# Finding the share of Sc replaced by Pb that gives ScS (rock salt) a target density

For ScS (rock salt), we seek the share of Sc replaced by Pb at which the density equals 7.8 g/cm³ within 0.2 g/cm³, using PBEsol calculations in VASP. For reference, the available settings are 0, 25, 50, 75 and 100 %, and no others.

We begin at 0 %, which gives 3.7 g/cm³. Since the first run already used the outermost setting and fell short, only one side of the range is left to try. With 50 %, the value comes out at 6.1 g/cm³.

A straight line through the last two runs reaches the target at about 85 %. The nearest available setting is 75 %, which gives 6.9 g/cm³. The target is still ahead in the same direction. A run at 100 % gives 7.7 g/cm³. The value is now close enough to 7.8 g/cm³, and the search ends after four runs.